Using VASP with PBE, we search for the strain along [010] under uniaxial stress that gives Ta2O5 (Cmmm) a transverse strain of −0.260 %, accepting any result within 0.060 % of this value. Runs are available at -2, -1, +1 and +2 % and at no other setting.

At −2 %, the starting point of the search, the result is 0.565 %.

As the current result is too high and a crystal that is stretched in one direction usually shrinks across it, the search continues on the side this indicates, with +1 %. That run gives −0.280 %.

The target of −0.260 % is thus met within the tolerance, which concludes the search.